This search looks for the biaxial strain in the (001) plane that gives BaSrTi2O6 (P4/mmm) a mean nearest-neighbour distance of 2.118 Å, allowing 0.001 Å. All runs are done in the unnamed code with r2SCAN+D3(BJ). Only the settings -2, -1, 0, +1 and +2 % are accessible to the calculations.

Starting point: 0 %, with a result of 2.120 Å.

-2 % is chosen next because the value so far is too high and stretching a crystal usually moves its atoms apart. It gives 2.103 Å.

With the target bracketed by -2 % and 0 %, the setting -1 % is tried next and gives 2.114 Å.

Final state of the search: no setting within the tolerance. The results for the neighbouring settings -1 % and 0 % enclose 2.118 Å. Of the two, 0 % comes closest, at 2.120 Å. The straight-line estimate for reaching the target is about -0.3 %.